**Biaxial strain in the (001) plane that gives Cd2TeSe (P-4m2) the wanted band gap**

At which biaxial strain in the (001) plane does the band gap of Cd2TeSe (P-4m2) come to 0.305 eV? The answer is found by calculations with PBE in GPAW 26.7.0. A deviation of up to 0.006 eV is accepted. Runs are possible only at the following settings: -4.5, -3, -1.5 and 0 %.

Run one uses 0 %. It yields 0.422 eV. With -3 %, the second run gives 0.356 eV. It is chosen because the first run, made at the end of the range, gave a value that is too high. Only one side of the range was left to search. A straight line through the last two runs reaches the target at about -5.3 %. The nearest available setting is -4.5 %. The run at -4.5 % gives 0.307 eV. The target of 0.305 eV is reached within the tolerance. The search stops after three runs.